We sought the pressure at which the volume per atom of GaInAs2 (P-4m2) reaches 23.050 Å³, within 0.090 Å³, using LDA calculations in CP2K 2026.2. Runs can be carried out only at 0, 1.5, 3, 4.5 and 6 GPa, with no intermediate settings.

A first calculation at 0 GPa gives a value of 24.854 Å³. It is known that pressure lowers the volume per atom. As the value reached so far is too high, the search moves to the side this points to, where 3 GPa gives 23.819 Å³. The last step went in the right direction but not far enough, so we continued further to 4.5 GPa, which gives 23.388 Å³. From a straight line through the last two points, the target should lie at roughly 5.7 GPa. The run at 6 GPa, the nearest setting available, yields 22.997 Å³. This agrees with the target of 23.050 Å³ within the tolerance, and the search therefore ends here.

All runs described above are summarised below, listed in the sequence in which they were performed.

```
pressure (GPa)	volume per atom (Å³)
0	24.854
3	23.819
4.5	23.388
6	22.997
```